We want the volume per atom of TiNiGe (Pnma) to come to 13.635 Å³, within 0.020 Å³, by changing the biaxial strain in the (010) plane. Calculations with PET-OMAD-S in UPET show when it does. The choice is limited to -1.2, 0, +1.2 and +2.4 %, the only settings at which runs can be made.

We start at 0 % and get 13.486 Å³. So far the result is too low. We know that stretching a crystal usually gives it more volume, so we move to +1.2 % and get 13.648 Å³. That is close enough to the target of 13.635 Å³, and we are done after two runs.